**Biaxial strain in the (100) plane as a route to a target density in Na2NiH4Se2O10 (P-1)**

Which biaxial strain in the (100) plane gives Na2NiH4Se2O10 (P-1) a density of 3.309 g/cm³, within 0.008 g/cm³, is determined here by calculations with PBE in VASP 6.6.1. Runs could be performed at -2, -1, 0, +1 and +2 % and at no other settings.

A first calculation at 0 % gives 3.332 g/cm³. The value so far was too high. Since stretching a crystal usually lowers its density, the next run moved to +2 %, which gave 3.251 g/cm³.

On a straight line through the two latest results, the target falls at about +0.6 %, and the run at +1 %, the nearest available setting, gives 3.292 g/cm³. In the end, none of the available settings is suitable. The target of 3.309 g/cm³ sits between the results of 0 % and +1 %, neither of which is close enough. The best available is +1 %, at 3.292 g/cm³, while linear interpolation points to about +0.6 %.